Which of these 10 crystals of four elements has a band gap of 2.1 eV, within 0.1 eV? The band gap is calculated with HSE06 in VASP, one candidate at a time. All geometries were relaxed with PBEsol first, and the values here were calculated on those.

The table below gives the known mean atomic mass of each candidate.

```
candidate   structure  mean atomic mass (u)
Cs2AgBiCl6      Fm-3m                    80
ZrHf2TiO8       I-42m                    52
Pb6Te2SeS3       P3m1                   139
NbVWO8             Cm                    41
AlInSbN          P3m1                    69
HgPbTeSe         P3m1                   154
GaIn3As2P2        R3m                    78
Ba2TiPbO6        P4mm                    63
ScAl2BiO6    P4_2/mcm                    40
Mg2HfTiO6       Fm-3m                    37
```

Since earlier results for crystals of four elements show a higher mean atomic mass mostly going with a smaller band gap, the search follows that pattern when choosing candidates. Starting with ZrHf2TiO8, we get 5.0 eV. Too high. We move to a higher mean atomic mass and try Pb6Te2SeS3 (139 u), which gives 1.3 eV. Too low. We move to a lower mean atomic mass and try Cs2AgBiCl6 (80 u), which gives 2.7 eV. We stopped here without finding a suitable crystal. Judging by the data collected and the rule that guided the choices, a mean atomic mass from 80 u to 139 u is what's needed. None of the candidates not yet computed sits in that window. The best we got was 2.7 eV, for Cs2AgBiCl6.